Among 8 crystals of space group Pmmm, we look for a band gap of 2.4 eV, within 0.1 eV, by computing one candidate at a time with BLYP in SIESTA. All calculations use structures that we first relax with PBE. The table below lists the mean atomic mass, which we know in advance for all candidates.

| candidate | mean atomic mass (u) |
|---|---|
| HfGe3F10 | 41.9 |
| HfSn3F10 | 51.8 |
| Hg2Sn2TeS3 | 107.8 |
| Ge2Sn2TeS3 | 75.8 |
| Sn2Pb2TeS3 | 109.4 |
| Ba3HfF10 | 55.7 |
| HfPb3F10 | 70.7 |
| Cd2Sn2TeS3 | 85.8 |

The choice of candidates follows a trend seen in earlier results for crystals of space group Pmmm. In these, a higher mean atomic mass usually comes with a smaller band gap. The first candidate is Ge2Sn2TeS3, whose band gap comes out at 0.0 eV. A lower mean atomic mass should raise the result, so we calculate HfGe3F10, with 41.9 u, and find 2.8 eV. A straight line through the last two results puts the target at a mean atomic mass of about 46.7 u. Of the remaining candidates, HfSn3F10 comes closest (51.8 u) and gives 2.4 eV. The value matches the target of 2.4 eV within the tolerance, so this crystal ends the search after three runs.